Our goal is a volume per atom of 16.3 Å³, within 0.7 Å³, and the candidates are 10 crystals of space group Pn-3m. Each is calculated separately with PBE using VASP 6.6.1.

Each candidate's mean atomic mass, known beforehand, appears in the table that follows.

| candidate | mean atomic mass (u) |
|---|---|
| B3C2 | 11 |
| Al3As2 | 46 |
| LiPb2 | 140 |
| RuS2 | 55 |
| B2N | 12 |
| Nb2O | 67 |
| Te2O | 90 |
| Os2N | 131 |
| C2N | 13 |
| B3P2 | 19 |

For crystals of space group Pn-3m, earlier results suggest that the mean atomic mass and the volume per atom tend to rise together: a higher mean atomic mass mostly comes with a larger volume per atom. This guides the choice of candidates.

The first candidate is B2N, and its volume per atom comes out as 7.4 Å³. Because the last value is too low, the next candidate should have a higher mean atomic mass. Nb2O, at 67 u, is chosen and yields 16.2 Å³. With that, the search is over, since this crystal matches the target within the tolerance after two runs.